Setting the share of Al replaced by Ga to match a wanted density for BaAl2O4 (P6_322)

At what share of Al replaced by Ga does BaAl2O4 (P6_322) reach a density of 5.16 g/cm³, to within 0.05 g/cm³? To find out, we run PBEsol calculations in the unnamed code at several settings. Calculations are possible at 0, 25, 50, 75 and 100 %, and at no other settings.

Our first setting is 25 %, which gives 4.38 g/cm³. Too low so far. A second run at 50 % will show which direction to take, and it gives 4.64 g/cm³.

We are getting closer but are not there yet, so we continue to 75 % and obtain 4.89 g/cm³. The direction is right and the step was too short. Going on to 100 %, we get 5.14 g/cm³. That is close enough to 5.16 g/cm³, and the search ends after four runs.